Question: which pressure brings the minimum direct gap of NaBrF (I4/mmm) to 0.666 eV, within 0.006 eV? We use LDA calculations in SIESTA to find out. Pick the setting from this list: 0, 1.5, 3 and 4.5 GPa. Other values cannot be run.

The search starts at 0 GPa, with a result of 0.755 eV.

The first setting was at the edge of the range. Its result is too high. The remaining settings all lie on one side of it. Next comes 1.5 GPa, which gives 0.700 eV.

A straight line through the last two points crosses the target near 2.4 GPa. The closest setting we can run is 3 GPa. It gives 0.662 eV.

The result is within the tolerance. The search is done.